**Finding the biaxial strain in the (0001) plane at which ScZnInO4 (R3m) reaches a given in-plane stress**

For ScZnInO4 (R3m), the in-plane stress depends on the biaxial strain in the (0001) plane. Using PBEsol in Quantum ESPRESSO 7.5, we search for the biaxial strain in the (0001) plane that gives 4.7 GPa, within 0.5 GPa. Consider only -2, -1, +1 and +2 %, since runs at any other setting are not possible here.

The first run, at +2 %, gives 5.8 GPa. The current result is too high. It is known that more stretching needs more tensile stress. The search therefore moves to -1 %, which gives -3.4 GPa. Since the target falls between the values at -1 % and +2 %, we try +1 %, which lies in between, and obtain 3.1 GPa. The settings +1 % and +2 % are neighbours, and the target 4.7 GPa lies between their results, but neither result is within the tolerance. The closer of the two is +2 %, with 5.8 GPa. Linear interpolation between the two results reaches the target at about +1.6 %.